At which biaxial strain in the (001) plane does the minimum direct gap of BaCaTi2O6 (P4mm) come to 3.731 eV? We accept results within 0.030 eV. The calculations use HSEsol in VASP 6.6.1. Before these calculations, the structures had been relaxed with a different method, PBE. The runs are limited to -3, -1.5, 0, +1.5 and +3 %.

We start at 0 %. The result is 3.912 eV. The value is too high. With only one run, we do not know which direction helps. We try -1.5 % next and get 3.984 eV. A linear estimate from the last two runs gives about +3.8 %. The closest setting we have is +3 %. The run there gives 3.648 eV. Fitting a straight line to the last two runs, we expect the target at about +1.9 %. We run at +1.5 %, as close as we can get. The result is 3.802 eV. Between +1.5 % and +3 % there is no other setting. The target of 3.731 eV lies between their results, but neither is within the tolerance. The closest is +1.5 %, with 3.802 eV. A linear estimate gives about +2.2 %.